The question is at which biaxial strain in the (001) plane the volume per atom of Na2FeO3 (Cmc2_1) reaches 13.92 Å³, within 0.01 Å³. Calculations with PBEsol in VASP 6.6.1 answer it. Only the settings -0.5, 0, +0.5 and +1 % are available for runs.

Run one is at 0 %. It gives 13.98 Å³.

The result up to now is too high. The relevant fact is that stretching a crystal usually gives it more volume. This points toward −0.5 %. At −0.5 % the value is 13.92 Å³.

The tolerance is met. The search is complete after two runs.